At which biaxial strain in the (001) plane does the in-plane stress of CsO2 (I4/mmm) reach 0.55 GPa, within 0.10 GPa? Calculations with r2SCAN in VASP 6.6.1 answer this. The available settings are -2, -1, +1 and +2 %, and no other values can be run.

At −2 %, the first calculation gives −1.36 GPa. It is known that more stretching needs more tensile stress. Since the value so far is too low, this points the search toward −1 %, and that setting gives −0.63 GPa. From a straight line through the two latest points, the target should be near +0.6 %. At +1 %, the nearest possible setting, we get 0.55 GPa. This meets the target of 0.55 GPa within the tolerance, and the search ends.